## A screen of crystals of space group Pmn2_1 for a given transverse speed of sound

Target: a transverse speed of sound of 2.103 km/s ± 0.040 km/s, sought among 10 crystals of space group Pmn2_1. Each candidate is a separate PBEsol calculation in GPAW 26.7.0. The candidates and their mean nearest-neighbour distances, as obtained in earlier calculations, are as follows:

| candidate | mean nearest-neighbour distance (Å) |
|---|---|
| Al2SbAs | 2.51 |
| FeTeSe | 2.40 |
| GaInSe2 | 2.56 |
| AlInSe2 | 2.50 |
| GaInSeS | 2.46 |
| Ga2SbAs | 2.51 |
| AlCuTe2 | 2.55 |
| In2TeS | 2.67 |
| AlInS2 | 2.36 |
| RuTeSe | 2.50 |

Earlier work on crystals of space group Pmn2_1 suggests that their mean nearest-neighbour distances and transverse speeds of sound mostly move in opposite directions, a larger mean nearest-neighbour distance going with a lower transverse speed of sound. That guided the selection here.

The search begins with Ga2SbAs, whose transverse speed of sound comes out at 2.527 km/s. With the result too high, the next choice is GaInSe2, which has a larger mean nearest-neighbour distance (2.56 Å). The calculation gives 1.962 km/s. On a linear estimate the target corresponds to a mean nearest-neighbour distance of about 2.55 Å. Among those left, AlCuTe2 lies closest with 2.55 Å. Its result is 2.093 km/s. This crystal meets the target within the tolerance, and the search finished after three runs.